**Screening crystals of space group P3m1 for a target shear modulus**

We ask which of 11 crystals of space group P3m1 has a shear modulus of 26 GPa, within 2 GPa, and calculate the shear modulus one candidate at a time with RPBE in SIESTA. From earlier calculations, the volume per atom of each candidate is known:

```
candidate   volume per atom (Å³)
BeCdSeS                     22.2
MgGeN2                      12.9
In2AsP                      29.1
AlGaInP3                    23.4
Al2PN                       15.6
ZnCd2Te2S                   32.2
CdGeN2                      14.8
CdHgSeS                     30.1
MgCd3Se2S2                  28.1
Al3SbAs2                    26.5
B2PN                         9.0
```

Among crystals of space group P3m1, a larger volume per atom mostly goes with a lower shear modulus, according to earlier results. The search uses this to pick the next candidate.

1. Our first calculation, on MgGeN2, returns 62 GPa.
2. Too high. The next candidate, Al2PN, has a larger volume per atom (15.6 Å³) and yields 56 GPa.
3. From a linear estimate, the target lies at a volume per atom of about 29.1 Å³. Among the candidates left, In2AsP is closest with 29.1 Å³, giving 26 GPa.

That matches the target of 26 GPa, and the search stops after three runs.